This exercise looks for a band gap of 2.41 eV, within 0.10 eV, among 12 crystals that contain nitrogen. Candidates are run one after the other with PBE in Quantum ESPRESSO 7.5. All structures had been relaxed beforehand with PBEsol. The following table gives the known mean atomic mass for each candidate.

```
candidate	structure	mean atomic mass (u)
Hf3Sn3N8	Imm2	71.69
ZnGeN2	R3m	41.51
Lu3InN4	P4/mmm	86.97
Ge2SiN4	I-42d	32.77
WN	WC type	98.92
Hf2SiN4	Imma	63.01
YAl2InN4	P4/mmm	39.21
Al5InN6	P2/m	27.81
ScAlGa2N4	P-42m	33.43
Ta2WCN2	P-6m2	97.63
NbV2N3	P-3m1	39.47
ScBN2	P3m1	20.95
```

For crystals that contain nitrogen, earlier results link a higher mean atomic mass to a smaller band gap in most cases. The choice of candidates follows this rule.

The search begins with Ge2SiN4, which gives 2.64 eV. The result exceeds the target. We pick a crystal with a higher mean atomic mass, NbV2N3 at 39.47 u, and obtain 0.00 eV. Drawing a straight line through the last two results gives a mean atomic mass of about 33.35 u for the target. Next, then, is ScAlGa2N4 (33.43 u), with 2.59 eV. A straight line through the last two results puts the target at a mean atomic mass of about 33.85 u. Of those left, YAl2InN4 comes nearest (39.21 u), and it gives 0.88 eV. This search ends after four runs with no match for the target of 2.41 eV. By the search rule, the mean atomic mass of the wanted crystal should lie between 33.43 u and 39.21 u. No candidate left on the list has a mean atomic mass there. The best result so far was that of ScAlGa2N4, at 2.59 eV.